Finding the pressure that gives Ti2SnPbO6 (P4/mmm) a chosen minimum direct gap

At what pressure does the minimum direct gap of Ti2SnPbO6 (P4/mmm) reach 1.211 eV, within 0.005 eV? We answer this with calculations using PBEsol in GPAW. Only the following settings are available for runs: 0, 3, 6 and 9 GPa.

The first run, at 9 GPa, gives 1.107 eV. An initial calculation at the limit of the range gave a value below the target. Only settings in one direction are therefore left, and 3 GPa follows with 1.175 eV. From a straight line through the last two points we estimate -0.2 GPa. The closest setting available is 0 GPa, giving 1.210 eV. The value falls within the tolerance, so no further runs are needed. In all, the search took three runs.